Goal: find, among 10 crystals that contain germanium, one with a minimum direct gap of 4.31 eV (±0.10 eV). Each candidate is calculated in turn with LDA in CP2K. Previous calculations provide the volume per atom for each candidate, listed below.

```
candidate             volume per atom (Å³)
SiGe5 (Imm2)                         21.41
MgGeAsP (I2_12_12_1)                 22.68
GeSnO3 (Amm2)                        12.82
Si2Ge (Cm)                           20.24
Si5Ge2PbC4 (R3)                      14.11
Si2Ge (Imma)                         20.25
MgGeO3 (R-3)                          9.53
SiGe3 (Cm)                           21.20
MgGeN2 (Pna2_1)                      11.48
Si5GeN8 (Cc)                         10.54
```

Among crystals that contain germanium, those with a larger volume per atom have mostly had a smaller minimum direct gap in earlier results. That guides which candidate to try. Si5Ge2PbC4 goes first and gives a minimum direct gap of 0.72 eV. Too low. A smaller volume per atom should help, so the next candidate is MgGeO3, with a volume per atom of 9.53 Å³. It gives 4.27 eV. That is the one, so no further candidates need to be checked.